One at a time, 9 crystals of space group P422 are calculated with MACE-MPA-0 in MACE until one gives an elastic constant C33 of 97.7 GPa within 10.0 GPa.

For each candidate, the formation energy from earlier calculations is shown below.

```
candidate   formation energy (eV/atom)
HfWTe8                          -0.298
ZrWTe8                          -0.338
TaNbSe8                         -0.533
ZrHfGe2O8                       -2.686
CoNiW8Si2                       -0.097
Mn2In8NiCu                       0.013
TiWTe8                          -0.248
TaNbS8                          -0.547
HfNbGe2O8                       -2.453
```

Within crystals of space group P422, previous results link a higher formation energy mostly to a lower elastic constant C33. The next candidate is chosen with this in mind.

1. First in line is TaNbS8, with an elastic constant C33 of 140.7 GPa.
2. A higher formation energy is needed, and HfWTe8 (-0.298 eV/atom) is calculated next, returning 81.8 GPa.
3. Linear estimation from the latest pair suggests a formation energy near -0.365 eV/atom, so ZrWTe8 (-0.338 eV/atom) is next, yielding 98.6 GPa.

The result matches the target of 97.7 GPa, so this crystal is the one sought.